At which strain along [001] under uniaxial stress does the volume per atom of Nb2O5 (C2/m) reach 14.40 Å³, within 0.01 Å³? Calculations with PET-OMat-S in UPET answer this. Runs are possible only at -3, -2, -1 and 0 %.

The search starts at 0 %. The result is 14.69 Å³. So far the value is too high. It is known that stretching a crystal usually gives it more volume. This points to -1 % as the next setting. The result is 14.59 Å³. A straight line through the last two runs reaches the target near -2.9 %. The nearest available setting is -3 %, which gives 14.40 Å³. The result is close enough to the target. No further runs are needed.